This report tracks a search among 9 crystals that contain hafnium for a formation energy of −1.38 eV/atom within 0.04 eV/atom, using PBE+D3(BJ) in VASP 6.6.1, one candidate per run.

The table lists the mean nearest-neighbour distance of each candidate as obtained in earlier calculations.

| candidate | structure | mean nearest-neighbour distance (Å) |
|---|---|---|
| Hf2VTe3Se3 | P3m1 | 2.674 |
| Hf2Sn2Te5S3 | Pm | 2.686 |
| HfVTe2Se2 | Pm | 2.616 |
| HfO2 | CdI2 type | 2.098 |
| ZrHfMo2S8 | Pm | 2.475 |
| HfCl3 | P6_3/mcm | 2.517 |
| HfTiN2Cl2 | P2_1/m | 2.187 |
| HfVW2S8 | Pmm2 | 2.405 |
| Hf2TaSe3S3 | P3m1 | 2.555 |

In earlier results for crystals that contain hafnium, the formation energy is mostly higher where the mean nearest-neighbour distance is larger. This is used to pick candidates.

1. Starting with HfO2, we obtain a formation energy of −3.36 eV/atom.
2. Since the value is too low, we pick Hf2TaSe3S3, whose mean nearest-neighbour distance is larger at 2.555 Å. The result is −1.31 eV/atom.
3. The last two results, joined by a straight line, point to a mean nearest-neighbour distance near 2.539 Å. Among those left, HfCl3 at 2.517 Å is closest, and it gives −1.81 eV/atom.

The search has ended without a match. The results so far and the search rule put the wanted mean nearest-neighbour distance between 2.517 Å and 2.555 Å, but no untried candidate falls in that range. The closest result came from Hf2TaSe3S3, with −1.31 eV/atom.